**Which strain along [001] under uniaxial stress gives CdSO4 (Pmn2_1) the band gap we want?**

The goal is to find the strain along [001] under uniaxial stress that brings the band gap of CdSO4 (Pmn2_1) to 5.684 eV, with a tolerance of 0.005 eV. Each run is a GLLB-SC calculation in GPAW. For the geometry, we used structures that had already been relaxed with PBE. Keep in mind that runs exist for -4.5, -3, -1.5 and 0 % only.

At 0 %, the first calculation gives 5.741 eV.

Our first run sat at the end of the range of settings, and its value came out too high. Only settings on one side remain, so we try -3 % next, which gives 5.683 eV. That is close enough to the target of 5.684 eV, and we stop after two runs.